The 13 candidates are crystals of three elements, and the aim is an effective electron mass of 0.107 mₑ within 0.020 mₑ. Calculations use revPBE+D3(BJ) in SIESTA 5.4.2, one candidate per run. Values of band gap from earlier calculations are given for each candidate in the table below.

\begin{tabular}{lr}
\hline
candidate & band gap (eV) \\
\hline
MgSnO2 (P2\_1/m) & 1.6 \\
Ga3InSe4 (P3m1) & 0.6 \\
Na2CO3 (C2/m) & 4.4 \\
ZnSnN2 (Pna2\_1) & 0.3 \\
Al3AsP2 (P3m1) & 1.3 \\
K2Na3F5 (R-3m) & 6.3 \\
GaInP2 (R3m) & 0.9 \\
ZnPb3O4 (P4mm) & 1.4 \\
ZnSiN2 (Pna2\_1) & 3.7 \\
H4NF (P6\_3mc) & 6.5 \\
AlIn2N3 (Cmc2\_1) & 1.1 \\
ZnGeN2 (Pna2\_1) & 2.0 \\
Rb2ICl (P4/mmm) & 3.7 \\
\hline
\end{tabular}

The choice was guided by earlier results for crystals of three elements: where the band gap is larger, the effective electron mass is mostly larger as well.

The search starts with ZnSiN2, for which an effective electron mass of 0.343 mₑ is obtained. To bring the result down, ZnPb3O4 is calculated next, with a smaller band gap of 1.4 eV. It gives 0.378 mₑ. The result for ZnPb3O4 moved away from the target, against the rule of thumb. So the band gap is not all that counts. The search continues. Since the last value exceeds the target, a candidate with a smaller band gap is chosen. ZnSnN2 (0.3 eV) gives 0.049 mₑ. The last two results, joined by a straight line, point to a band gap of about 0.5 eV. Nearest among those left is Ga3InSe4 (0.6 eV), which gives 0.091 mₑ. This crystal matches the target, so the search is stopped. Total: four runs.